Among 16 crystals that contain selenium, a crystal is sought with a Fermi velocity of 4.0 ×10⁵ m/s, within a tolerance of 0.1 ×10⁵ m/s. The Fermi velocity of each candidate is calculated in turn with r2SCAN+rVV10, using VASP 6.6.1. The structures used here are those obtained from a previous relaxation with rev-vdW-DF2.

Each candidate is listed below with its mean atomic mass, which does not need to be calculated.

```
candidate         mean atomic mass (u)
Fe2TeSe (P4mm)                    79.6
WSeS (P3m1)                       98.3
SnTeSe (P3m1)                    108.4
FeCuTeSe (Pmm2)                   81.5
PdTeSe (P3m1)                    104.3
ZnPbSeS (Amm2)                    95.9
ZrTeSe (P3m1)                     99.3
TiPbSeC (P3m1)                    86.5
ZnCdSe2 (P4mm)                    83.9
FeSe (wurtzite)                   67.4
FeSe (NiAs type)                  67.4
FeNiTeSe (Pmm2)                   80.3
FeSe (rock salt)                  67.4
MoTeSe (P3m1)                    100.8
MnFeTeSe (Pmm2)                   79.3
TiSeS (P3m1)                      53.0
```

For crystals that contain selenium, earlier results suggest that a higher mean atomic mass usually accompanies a higher Fermi velocity, and the candidates are chosen with this in mind.

The search begins with TiSeS, whose Fermi velocity is calculated to be 3.4 ×10⁵ m/s.

This result is too low, so a crystal with a higher mean atomic mass is taken next: FeSe (wurtzite), with a mean atomic mass of 67.4 u. It gives 3.1 ×10⁵ m/s.

Against the expected tendency, FeSe (wurtzite) lies further from the target than before. The mean atomic mass evidently does not determine the outcome on its own, and the search proceeds. Since the value falls short of the target, the next candidate should have a higher mean atomic mass. The choice falls on MnFeTeSe (79.3 u), which gives 3.5 ×10⁵ m/s.

The last two results, joined by a straight line, point to a mean atomic mass of about 94.2 u. This is best matched among the remaining candidates by ZnPbSeS (95.9 u), for which the value is 3.3 ×10⁵ m/s.

The result for ZnPbSeS has moved away from the target, contrary to the rule of thumb, which indicates that the mean atomic mass is not the only factor involved. The search nonetheless continues. Being too low, this value points to a crystal with a higher mean atomic mass. PdTeSe, with 104.3 u, is calculated next and gives 5.9 ×10⁵ m/s.

On a linear estimate, the target should be met at a mean atomic mass near 98.2 u. WSeS, with a mean atomic mass of 98.3 u, is the nearest of the remaining crystals and gives 4.0 ×10⁵ m/s.

With this value, the crystal meets the target of 4.0 ×10⁵ m/s and the search is complete after six runs.